The biaxial strain in the (0001) plane that gives CrCuS2 (R3m) a chosen in-plane stress

At which biaxial strain in the (0001) plane does the in-plane stress of CrCuS2 (R3m) come to -3.26 GPa, within 0.30 GPa? Calculations with PBEsol in VASP answer this. Only the settings -2, -1, +1 and +2 % are available for this search.

The initial setting is +2 %, and the result is 3.10 GPa. So far the result is too high, and more stretching needs more tensile stress. The next run therefore uses +1 % and yields 1.58 GPa.

A straight line through the last two runs reaches the target at about -2.2 %. The nearest available setting is -2 %, and it gives -3.30 GPa. This lies within the tolerance, so the search stops here.